Which biaxial strain in the (001) plane gives ZrTiO4 (I-4m2) a minimum direct gap of 2.46 eV, within 0.01 eV, is the question here, and calculations with AM05 in SIESTA 5.4.2 settle it. Only the settings 0, +1.5, +3 and +4.5 % enter the calculations, so the answer must come from among them.

We begin at +4.5 % and obtain 2.38 eV. The initial run, at the extreme setting, undershoots. Since nothing lies further out, the search continues inward with +3 %, which returns 2.41 eV. Drawing a straight line through the two latest results puts the target near +0.5 %. At 0 %, the closest setting on offer, the result is 2.53 eV. The linear estimate from the last two runs points to about +1.8 %. We run the nearest available setting, +1.5 %, and obtain 2.46 eV. This meets the target of 2.46 eV within the tolerance, so no further runs are needed.